Uniaxial stress of Nb2Co2SiGe (P-4m2) as a function of strain along [001] under uniaxial stress

At which strain along [001] under uniaxial stress does Nb2Co2SiGe (P-4m2) reach a uniaxial stress of 3.756 GPa, within 0.700 GPa? This is determined by calculations with PBEsol in Quantum ESPRESSO 7.5. No runs are provided outside the set -2.4, -1.2, +1.2 and +2.4 %.

Starting value: -3.495 GPa at -1.2 %.

The current value is too low. Since more stretching needs more tensile stress, the next setting is +1.2 %, which gives 3.297 GPa. That lies within the tolerance, so no further runs are made.